The task is to determine the thickness of a film with (11-20) faces at which the band gap of Zn4TeSe2S (P3m1) reaches 2.813 eV, within 0.060 eV. This is addressed by calculations with PBEsol in Quantum ESPRESSO. Calculations are available only at the following settings: 4, 6, 8 and 10 Å.

The starting point is 6 Å. The result there is 2.211 eV. The value is too low, and one run alone does not indicate the direction of change. A second run at 10 Å gives 1.670 eV. The last step went in the wrong direction, so the next run is made at 4 Å, on the other side. It gives 2.837 eV. The result is close enough to the target, and the search stops after three runs.

The following table records all runs described above, in chronological order.

| thickness (Å) | band gap (eV) |
|---|---|
| 6 | 2.211 |
| 10 | 1.670 |
| 4 | 2.837 |